For ZrPtSe3S (single layer) we search for the biaxial strain in its plane that gives a mean nearest-neighbour distance of 2.5399 Å within 0.0006 Å. Each run is a PBE calculation in CP2K 2026.2. The setup allows runs at -1.5, -0.75, 0, +0.75 and +1.5 % and at nothing in between.

The first run, at 0 %, gives 2.5381 Å. The current result is too low. It helps to recall that stretching a crystal usually moves its atoms apart. Following that, we moved to +1.5 %, with a result of 2.5446 Å. From the last two runs, a straight line predicts the target at roughly +0.42 %. The nearest setting on offer is +0.75 %. It yields 2.5413 Å. The search ends without a match. The target of 2.5399 Å lies between the results for 0 % and +0.75 %, which are neighbouring settings, but neither result is within the tolerance. The closer one is +0.75 %, with 2.5413 Å. A straight line between the two results reaches the target at about +0.42 %.